Picking out one of the selenium-doped crystals by its substitution energy

Which of these 11 selenium-doped crystals has a substitution energy of −0.54 eV, within 0.04 eV? I calculated the substitution energy one candidate at a time with PET-MAD-S 1.6 in UPET 0.3.1. We already have the change in volume per atom for all candidates from earlier calculations:

| candidate | crystal structure | defect | change in volume (%) |
|---|---|---|---|
| TaCu3Te4 | P-43m | Se-doped, cell of 32 atoms | −0.8 |
| CaPbS2 | R-3m | Se-doped, cell of 28 atoms | 0.8 |
| Al2Ga3As2P3 | Cm | Se-doped, cell of 30 atoms | 0.2 |
| NiS | NiAs type | Se-doped, cell of 36 atoms | 0.9 |
| TaCd2SbAs4 | Pmm2 | Se-doped, cell of 32 atoms | −1.5 |
| Ga4As3N | P-43m | Se-doped, cell of 32 atoms | 0.6 |
| In2SbAs | P4mm | Se-doped, cell of 32 atoms | 0.4 |
| Ti6CN5 | C2/m | Se-doped, cell of 24 atoms | 5.9 |
| GaIn2Sb3 | Imm2 | Se-doped, cell of 30 atoms | −0.5 |
| CuCSN | R3m | Se-doped, cell of 32 atoms | 1.7 |
| ZnCd2Hg3Te3S3 | Cm | Se-doped, cell of 36 atoms | 0.7 |

Earlier results for selenium-doped crystals show that those with a larger change in volume per atom mostly have a higher substitution energy as well. That guides which candidate to try.

Se-doped CaPbS2 goes first and comes out at 0.23 eV.

Too high. Going to a smaller change in volume per atom, I picked Se-doped GaIn2Sb3 (−0.5 %), which gives −0.29 eV.

The last two results, joined by a straight line, point to a change in volume per atom of about −1.1 %. Among the candidates left, Se-doped TaCu3Te4 is nearest, with −0.8 %, and gives −0.51 eV.

This result fits, so this crystal is the answer and the search ends.